### Finding the biaxial strain in its plane that gives GeSn3Se7S (single layer) a desired minimum direct gap

Calculations with PBEsol in VASP are used to determine the biaxial strain in its plane at which GeSn3Se7S (single layer) reaches a minimum direct gap of 0.56 eV, allowing a deviation of 0.01 eV. Calculations are available only at -1, 0, +1 and +2 %, so the answer can be given only in terms of these settings.

At 0 %, the initial run produces 0.52 eV.
Since the result is too low and the direction of change is not yet known, a second run is carried out at +2 %, which yields 0.60 eV.
A straight line through the last two runs reaches the target at about +1.0 %. The nearest available setting is +1 %, which gives 0.56 eV.
This lies within the tolerance of the target, and the search therefore ends here.